**On the Young's modulus of crystals of space group Imm2 that contain sulfur and the choice of a crystal with a set value**

The question is which of 15 crystals of space group Imm2 that contain sulfur has a Young's modulus of 42.35 GPa, within 2.00 GPa. The Young's modulus is calculated with PET-OMat-S in UPET 0.3.1, one candidate at a time.

The candidates and their volume per atom, as known from earlier calculations, are set out below.

```
candidate   volume per atom (Å³)
CdHg2S3                   26.689
Mn2HgS3                   23.681
Ga2Se2S                   25.375
Cd2HgSeS2                 27.627
NaLi5S3                   16.946
Cu2GeTeS2                 21.328
Zn3SeS2                   21.283
Mg5TeSe3S                 27.510
Cd3SeS2                   27.343
ZnCd3SeS3                 25.429
Hg7SeS6                   27.508
Mg2Cd3SeS4                20.333
Zn3Cd2TeS4                24.202
Cs2MnFeS4                 29.584
BeCd2Se2S                 23.760
```

Among crystals of space group Imm2 that contain sulfur, a larger volume per atom has in earlier results mostly gone with a lower Young's modulus, which served as a guide in choosing the next candidate.

Starting with BeCd2Se2S, the calculation gives a Young's modulus of 59.68 GPa.

The value being too high, the search turns to CdHg2S3, which has a larger volume per atom (26.689 Å³). Its calculated value is 46.57 GPa.

A straight line through the last two results puts the target at a volume per atom of about 27.632 Å³. Of the remaining candidates, Cd2HgSeS2 comes closest with 27.627 Å³, and it gives 43.74 GPa.

After three runs, Cd2HgSeS2 gives 43.74 GPa, which satisfies the target.